Search over biaxial strain in the (001) plane for a target volume per atom in Zr2TiPb3O9 (Amm2)

At which biaxial strain in the (001) plane does the volume per atom of Zr2TiPb3O9 (Amm2) come to 14.150 Å³, within 0.010 Å³? PBE calculations in GPAW were used to find out. The calculations could be set up at -1.5, -1, -0.5 and 0 % and at no other settings.

Run one was done at 0 % and gave 14.231 Å³. It was known that stretching a crystal usually gives it more volume. As the current value was too high, the search moved to −0.5 %, which gave 14.153 Å³. This was within the tolerance, and the search ended after two runs.